# Determination of the strain along [110] under uniaxial stress yielding a specified mean nearest-neighbour distance for SrNbO3 (cubic perovskite)

Calculations with r2SCAN in the unnamed plane-wave code were used to find the strain along [110] under uniaxial stress at which SrNbO3 (cubic perovskite) attains a mean nearest-neighbour distance of 2.1801 Å, within 0.0008 Å. Calculations can be performed only at the following settings: -1.5, -1, -0.5 and 0 %.

The search was begun at 0 %, where 2.1862 Å was obtained. The result up to this point was too high. This, together with the fact that stretching a crystal usually moves its atoms apart, led to −1 % being calculated next, and 2.1782 Å was obtained.

As the target is bracketed by −1 % and 0 %, the next calculation was carried out at −0.5 %, which gave 2.1822 Å. The search ended without a suitable setting. The target of 2.1801 Å lies between the results for the neighbouring settings −1 % and −0.5 %, but neither is within the tolerance. The closer of the two is −1 %, with 2.1782 Å, and a straight line between the two results reaches the target at about −0.76 %.